Which of the crystals that contain gallium has the wanted minimum direct gap

Among 17 crystals that contain gallium, we looked for one with a minimum direct gap of 0.5 eV, within 0.1 eV. The minimum direct gap was calculated with TASK in GPAW 26.7.0, candidate by candidate. A prior relaxation with r2SCAN supplied the crystal structures. We already had the mean atomic mass of all candidates. Here it is.

| candidate | structure | mean atomic mass (u) |
|---|---|---|
| GaAlAs2 | P3m1 | 61.64 |
| GaBSb2 | P-4m2 | 81.01 |
| Al2GaAs3 | P3m1 | 58.08 |
| Ga2InSb3 | I-4m2 | 103.26 |
| Ga2S3 | I4_1md | 47.13 |
| Ga2CdSnAs4 | I-42m | 83.78 |
| AlGa2InAs4 | P-4m2 | 72.62 |
| Ga4SbP3 | Amm2 | 61.70 |
| Ga2Se3 | I4_1md | 75.27 |
| GaAuSiSe4 | I-4 | 87.24 |
| Ga2CdGeAs4 | I-42m | 78.02 |
| Ga2SbAs | Pmn2_1 | 84.03 |
| GaAgSiSe4 | I-4 | 74.51 |
| LiGaSiSe4 | I-4 | 60.09 |
| GaCuSiSe4 | I-4 | 68.18 |
| GaAuHg2Se3S | Cm | 117.11 |
| GaP | wurtzite | 50.35 |

For crystals that contain gallium, earlier data linked mean atomic mass and minimum direct gap. A higher mean atomic mass mostly came with a smaller minimum direct gap. That guided which candidate we tried.

A first calculation on GaAgSiSe4 gave a minimum direct gap of 3.1 eV.

This was too high. We picked Ga2InSb3, with a higher mean atomic mass of 103.26 u. The result was 0.5 eV.

That was within the tolerance, so this crystal was the one sought. No more crystals were tried.